### Volume per atom of Al4SbAs3 (Pmm2) as a function of biaxial strain in the (100) plane

The biaxial strain in the (100) plane at which the volume per atom of Al4SbAs3 (Pmm2) equals 24.8 Å³, to within 0.1 Å³, is found by calculations in VASP 6.6.1 with PBE. Runs can be carried out at -2.4, -1.6, -0.8 and 0 % and at no other setting.

At 0 %, the first run yields 25.1 Å³. The current result is too high. It is known that stretching a crystal usually gives it more volume. The search therefore moves to −1.6 %, which yields 24.5 Å³. The linear estimate from the last two runs is about −0.80 %. The next run is at the nearest setting, −0.8 %, and gives 24.8 Å³. The tolerance is met, so no further run is needed.